### Finding the biaxial strain in the (0001) plane that gives Si3SnPbC3 (P3m1) the wanted volume per atom

So here's the problem: for Si3SnPbC3 (P3m1), what biaxial strain in the (0001) plane gives a volume per atom of 15.05 Å³, to within 0.05 Å³? We'll work it out with rev-vdW-DF2 calculations in VASP 6.6.1. The set of possible runs is limited to -1.6, -0.8, 0, +0.8 and +1.6 %.

So first we try 0 %. That gives 15.25 Å³.
The value so far is too high. We know that stretching a crystal usually gives it more volume, so the next setting should lie on the side that corrects this. That points to -0.8 %, which gives 15.03 Å³.
Since this is within the tolerance of the target value, there is no need for another run.